## Matching a target effective hole mass among crystals of three elements

The search looked for an effective hole mass of 0.29 mₑ, within 0.04 mₑ, among 12 crystals of three elements. Each candidate was calculated in turn in Elk at the WC level. Before these calculations, all structures had been relaxed with PBEsol.

The band gap of each candidate, known from earlier calculations, was as follows.

| candidate | structure | band gap (eV) |
|---|---|---|
| KZnP | P-6m2 | 0.8 |
| Al2AsP | R3m | 1.3 |
| Cs2BrCl | Heusler | 4.8 |
| Al3AsP2 | P3m1 | 1.2 |
| CaPbF4 | R-3m | 4.5 |
| CaMg2As2 | P-3m1 | 1.2 |
| TiNiGe | half-Heusler | 0.7 |
| LaLuO3 | P3m1 | 4.0 |
| ScInN2 | P-4m2 | 1.2 |
| AlB3N4 | P-43m | 3.5 |
| Mg3AsP | P3m1 | 1.0 |
| YAlN2 | R-3m | 0.6 |

Earlier results for crystals of three elements showed that those with a larger band gap mostly had a larger effective hole mass, and this guided the choice of candidates.

The calculation for LaLuO3, the starting candidate, gave 1.14 mₑ.

A candidate with a smaller band gap was needed because the result was too high. AlB3N4, with 3.5 eV, gave 0.66 mₑ.

To bring the value down, Al2AsP was calculated next, its band gap being 1.3 eV and thus smaller. The result was 0.28 mₑ.

The search ended here, since this was the crystal that had been sought.